### Results of the defect formation energy search over boron vacancies

To find which of 12 boron vacancies reaches a defect formation energy of 3.0 eV (within 0.2 eV), I calculated candidates one after the other using SevenNet-l3i5 in SevenNet.

Here is the maximum shift of a host atom for each candidate, taken from earlier calculations:

| candidate | crystal structure | defect | max. shift of a host atom (Å) |
|---|---|---|---|
| BN | wurtzite | B vacancy, cell of 35 atoms | 0.13 |
| B3AsP2 | Pmm2 | B vacancy (site 3 of 4), cell of 23 atoms | 0.07 |
| B2AsP | P-4m2 | B vacancy, cell of 31 atoms | 0.09 |
| B4C | R-3m | B vacancy (next to 6 B), cell of 59 atoms | 0.16 |
| Ni2B | I4/mcm | B vacancy, cell of 23 atoms | 0.05 |
| MoB2 | R-3m | B vacancy (site 1 of 2), cell of 23 atoms | 0.08 |
| FeCo2NiB4 | Amm2 | B vacancy (next to 2 B, 4 Co and 3 Ni), cell of 23 atoms | 0.07 |
| CeB6 | Pm-3m | B vacancy, cell of 27 atoms | 0.04 |
| MgScB4 | Pmmm | B vacancy (site 2 of 2), cell of 23 atoms | 0.15 |
| AlGa2BN4 | Pm | B vacancy, cell of 31 atoms | 0.51 |
| Al3GaB2N6 | Cm | B vacancy (site 2 of 2), cell of 35 atoms | 0.45 |
| HfB2 | P6/mmm | B vacancy, cell of 23 atoms | 0.08 |

The guide here was a trend from earlier results for boron vacancies, in which a larger maximum shift of a host atom mostly comes with a higher defect formation energy.

1. The B vacancy in AlGa2BN4 came first and gave 6.2 eV.
2. To bring the value down, I chose the B vacancy in B4C, with a smaller maximum shift of a host atom of 0.16 Å, and it gave 2.9 eV.

That matches the target of 3.0 eV, so the search among the crystals ended here after two runs.